### Strain along [001] under uniaxial stress as a control on the uniaxial stress of Mg2SeS (P-4m2)

Using PBEsol in VASP, we searched for the strain along [001] under uniaxial stress giving a uniaxial stress of 0.45 GPa for Mg2SeS (P-4m2), to within 0.04 GPa. The search was limited to the settings for which runs were possible, namely -1.6, -0.8, +0.8 and +1.6 %.

The search began at -0.8 %, with a result of -0.19 GPa. The value was too low. Since more stretching needs more tensile stress, the next run used +1.6 %, which gave 0.43 GPa. This was within the tolerance, and the search ended after two runs.